## Adjusting pressure to reach a set mean nearest-neighbour distance for LiZnAs (half-Heusler)

Objective: a mean nearest-neighbour distance of 2.5345 Å ± 0.0070 Å for LiZnAs (half-Heusler), reached by adjusting the pressure. Method: PBEsol+U, run in VASP 6.6.1. No settings other than 0, 4, 8, 12 and 16 GPa can be run.

At 8 GPa, the first calculation yields 2.4497 Å. Status: the value is too low. It is known that pressure usually brings the atoms closer together. Setting 0 GPa lies on the side this indicates, and its result is 2.5377 Å. This is within tolerance of the target, and the search ends.